We look for the share of Hf replaced by Ti that brings the refractive index of ZrHf3O8 (P-42m) to 2.57, to within 0.04, with PBEsol calculations run in VASP 6.6.1. You can run the calculation at 0, 33.3, 66.7 and 100 %, but at no other setting.

A first calculation at 100 % yields 2.70. The first run used an end setting of the range and its result was too high, so only settings on one side remain. The next is 66.7 %, which gives 2.49. Between the neighbouring settings 66.7 % and 100 % the result passes 2.57, yet both miss the tolerance. The nearer is 66.7 % at 2.49, and interpolating between them gives roughly 79 %.